At which biaxial strain in the (110) plane does the strain normal to the plane of AlRu (CsCl type) come to 1.141 %, within 0.100 %? This is answered by LAK calculations carried out in VASP. Calculations can be carried out only at -1.6, -0.8, +0.8 and +1.6 %.

The first run, at +1.6 %, gives -1.073 %.

It is known that a crystal that is stretched in a plane usually gets thinner across it. With the current value too low, -0.8 % was therefore chosen next, and 0.571 % was obtained.

A linear estimate from the last two runs puts the target near -1.63 %. At -1.6 %, the closest setting available, 1.147 % is obtained.

With this, 1.141 % is matched within the tolerance after three runs, and the search is closed.